A search of films that contain oxygen for a given electron affinity

Exercise: which of 11 films that contain oxygen has an electron affinity of 0.7 eV, within 0.1 eV? The electron affinity is calculated one candidate at a time with PBEsol in SIESTA 5.4.2. The geometries used here come from an earlier relaxation with r2SCAN.

The band gap of each candidate is known from earlier calculations and is listed below.

| candidate | crystal structure | film | band gap (eV) |
|---|---|---|---|
| ZnPbO2(010) | P2_1/m | 5.5 Å | 2.48 |
| Mg4ZnO5(100) | C2/m | 17.2 Å | 0.28 |
| Nb2O5(010) | Pmmn | 19.3 Å | 1.12 |
| TaVO5(010) | P2_1/m | 7.4 Å | 1.62 |
| MgZn4O5(110) | I4/mmm | 8.5 Å | 1.34 |
| LaLuO3(11-20) | P3m1 | 5.6 Å | 2.94 |
| MgZnO2(11-20) | R3m | 4.9 Å | 2.17 |
| Al2CO(11-20) | P-6m2 | 5.2 Å | 1.83 |
| Sr2PdO3(001) | Immm | 12.7 Å | 0.21 |
| YOF(100) | P4/nmm | 7.6 Å | 4.41 |
| LaLuY2O6(010) | Cm | 5.5 Å | 2.78 |

Among films that contain oxygen, a larger band gap mostly goes with a smaller electron affinity, according to earlier results. The search uses this rule.

1. For MgZn4O5(110), the first candidate, the calculation gives 3.4 eV.
2. The value exceeds the target, so the choice moves to a larger band gap. LaLuO3(11-20) (2.94 eV) gives 0.9 eV.
3. The result exceeds the target. We therefore choose YOF(100), whose band gap is larger (4.41 eV), and obtain 0.7 eV.

YOF(100) meets the target with 0.7 eV. The search took three runs.